Finding a match in formation energy among crystals that contain tantalum

Among 13 crystals that contain tantalum, I looked for one with a formation energy of −0.8586 eV/atom, give or take 0.0300 eV/atom. Each candidate was calculated separately with PBEsol in VASP. These are the mean nearest-neighbour distance values from earlier calculations, one per candidate:

```
candidate              mean nearest-neighbour distance (Å)
ScTaZnRe (F-43m)                                      2.77
TaPd (CsCl type)                                      2.77
Ta2Te2S9 (Fdd2)                                       2.35
Ta3NbCo8 (P3m1)                                       2.47
TaCo3Ir3Mo (Amm2)                                     2.56
Ta2Nb3C5 (P-6m2)                                      2.26
TaW3N4 (Pmm2)                                         2.19
TaIr6SiGe (P-6)                                       2.58
Ta2Nb4C3 (C2/m)                                       2.18
ZrTa2B6 (R-3m)                                        2.01
Lu2TaNbSi4O16 (P-4m2)                                 1.71
TaNb2P3 (I4/mmm)                                      2.48
TaAlAs (C2)                                           2.62
```

Among crystals that contain tantalum, the earlier data show mean nearest-neighbour distance and formation energy mostly rising together: a larger mean nearest-neighbour distance usually means a higher formation energy. The choice of candidates follows that.

Ta3NbCo8 comes first, at −0.2421 eV/atom. That's too high, so next is a crystal with a smaller mean nearest-neighbour distance: Ta2Nb3C5, at 2.26 Å. It gives −0.2266 eV/atom. Ta2Nb3C5 went in the opposite direction to what the mean nearest-neighbour distance suggested, so the mean nearest-neighbour distance is only a rough guide. Since the result is above the target, I picked a crystal with a smaller mean nearest-neighbour distance, ZrTa2B6 with 2.01 Å, and got −0.8453 eV/atom. This one meets the target of −0.8586 eV/atom, so the search ends here after three runs.